A target ionisation energy among films that contain sulfur

Which of these 13 films that contain sulfur reaches an ionisation energy of 5.515 eV? A miss of up to 0.070 eV is allowed. We compute the ionisation energy of one candidate after another, using PBEsol in the unnamed plane-wave code. Earlier calculations give the mean nearest-neighbour distance of each candidate. They are listed below.

```
candidate,crystal structure,film,mean nearest-neighbour distance (Å)
Mg4Se3S(11-20),P-6m2,6.7 Å,2.52
Sc2TeS2(010),Immm,10.1 Å,2.55
PbS(001),rock salt,11.8 Å,2.73
Zn2SeS(11-20),P3m1,9.7 Å,2.32
K4HfCS6(010),Imm2,5.7 Å,2.36
Mg2CdSeS2(010),Cmc2_1,3.6 Å,2.40
ZnS(11-20),R3m,7.6 Å,2.26
Zn2Cd2TeS3(11-20),P3m1,10.1 Å,2.39
GaInS2(100),Pmn2_1,7.5 Å,2.33
MgCdHg3S5(100),Imm2,8.3 Å,2.46
Zn2Cd3Se2S3(11-20),R3m,4.0 Å,2.36
MgZn4SeS4(11-20),R3m,3.9 Å,2.26
KCSN(010),Pbcm,13.1 Å,1.71
```

We use a rule from earlier results for films that contain sulfur. A larger mean nearest-neighbour distance usually comes with a lower ionisation energy. This guides the choice. ZnS(11-20) comes first. Its ionisation energy is 6.149 eV. This is above the target. Next comes MgCdHg3S5(100), whose mean nearest-neighbour distance is larger: 2.46 Å. It gives 5.779 eV. A straight line through the last two results puts the target at a mean nearest-neighbour distance of about 2.60 Å. Of the candidates left, Sc2TeS2(010) comes nearest, at 2.55 Å, and it gave 5.479 eV. This is the crystal we were looking for.